Among 9 crystals that contain oxygen, one with a density of 5.6 g/cm³, within 0.1 g/cm³, was sought. The density was calculated for one candidate at a time with the unnamed code at the rVV10 level.

The table below gives the previously known mean atomic mass of each candidate.

```json
[
  {"candidate": "InCuO", "structure": "Pma2", "mean atomic mass (u)": 65},
  {"candidate": "CdSn5O6", "structure": "Cmm2", "mean atomic mass (u)": 67},
  {"candidate": "Pb2SeO", "structure": "P-4m2", "mean atomic mass (u)": 127},
  {"candidate": "CuSnO2", "structure": "Cm", "mean atomic mass (u)": 54},
  {"candidate": "Ti3NbO8", "structure": "P2/m", "mean atomic mass (u)": 30},
  {"candidate": "H3C8N2O2", "structure": "P2_1", "mean atomic mass (u)": 11},
  {"candidate": "MoO3", "structure": "Pnma", "mean atomic mass (u)": 36},
  {"candidate": "Sr2TaBiO6", "structure": "Pmm2", "mean atomic mass (u)": 66},
  {"candidate": "CrClO", "structure": "Pmmn", "mean atomic mass (u)": 34}
]
```

Among crystals that contain oxygen, a higher mean atomic mass has mostly been found together with a higher density in earlier results. The choice of the next candidate is guided by this.

The search was started with Ti3NbO8. Its density was found to be 4.5 g/cm³. The value falls short of the target. Accordingly, MoO3, whose mean atomic mass is higher at 36 u, was calculated next and yielded 4.6 g/cm³. Since the last result was too low, a candidate with a higher mean atomic mass was taken. For CuSnO2 (Cm) (54 u), 5.8 g/cm³ was obtained. The search was ended without a match. From the results obtained so far and the rule by which the search was guided, the mean atomic mass of the wanted crystal is expected to lie between 36 u and 54 u, but none of the untried candidates falls in that interval. The closest result was obtained for CuSnO2 (Cm), with 5.8 g/cm³.